Among 11 crystals of four elements, the search looks for one whose density comes to 6.468 g/cm³, give or take 0.100 g/cm³, calculating candidates one by one with LDA in CP2K.

The mean atomic mass of all candidates is already available and is shown below.

| candidate | mean atomic mass (u) |
|---|---|
| Zn2GaAgS4 (I-42m) | 54.6 |
| Cd2SnPbS4 (Cmmm) | 84.9 |
| Mg2Zn2CdSe5 (I-4m2) | 68.7 |
| Mg4SbBr2N (I-4m2) | 49.1 |
| ScAl2InN4 (P-42m) | 33.7 |
| Zr2CdHgS6 (R32) | 68.8 |
| Cd4Te2SeS (Pmm2) | 102.0 |
| CaCo2SnO6 (R32) | 37.3 |
| MgSiAsP (R3m) | 39.6 |
| MgZn2SeS2 (I-4m2) | 49.7 |
| In6As3P2N (P3m1) | 82.5 |

For crystals of four elements, previous calculations show that those with a higher mean atomic mass usually also have a higher density, and the search makes use of this trend. For Mg4SbBr2N, the first crystal tried, the result is 3.942 g/cm³. The value lies below the target. A higher mean atomic mass is needed, and Cd2SnPbS4, with 84.9 u, gives 6.532 g/cm³. This time the result is 6.532 g/cm³, so Cd2SnPbS4 meets the target after two runs.